At which biaxial strain in the (100) plane does the mean nearest-neighbour distance of GaCuW2O8 (P2) come to 1.894 Å, within 0.001 Å? The search answers this with PBEsol calculations in VASP. Calculations are available only at -1.5, -0.75, 0, +0.75 and +1.5 %.

A first calculation at 0 % yields 1.891 Å.

A result that is too low calls for a change of setting. The change is chosen because stretching a crystal usually moves its atoms apart. +1.5 % is taken next. It yields 1.897 Å.

The straight line through the last two points gives +0.75 %. The nearest possible setting is +0.75 %. There the value is 1.894 Å.

This value is close enough to the target. The search is complete.